The task is to find a pressure for MgAg (CsCl type). At that pressure, the lattice parameter a should be 3.184 Å, within 0.008 Å. Calculations with PBEsol in VASP answer this. The settings at which a calculation may be performed are restricted to 0, 4, 8, 12 and 16 GPa.

Start at 0 GPa. The result is 3.283 Å.

So far the result was too high. It is known that pressure usually shortens the lattice parameters. That pointed to 8 GPa as the next setting. The run gave 3.187 Å. The target is met within the tolerance. That ends the search after two runs.